### Tuning the effective hole mass of MoSeS (single layer) by biaxial strain in its plane

At what biaxial strain in its plane does the effective hole mass of MoSeS (single layer) reach 2.0 mₑ, within 0.1 mₑ? Calculations with r2SCAN in VASP 6.6.1 were used to find out. Bear in mind that we can only look at 0, +1, +2 and +3 %, since those are the settings for which runs can be done here.

Starting from 0 %, the first result is 3.4 mₑ. The first run sat at one end of the available settings and its value came out too high. That leaves only the settings on one side, so the next run uses +1 %, which gives 2.6 mₑ. A straight-line estimate through the last two runs lands at about +1.8 %. Since +2 % is the nearest available setting, that was run next, giving 2.0 mₑ. That is close enough to the target of 2.0 mₑ, and the search ends.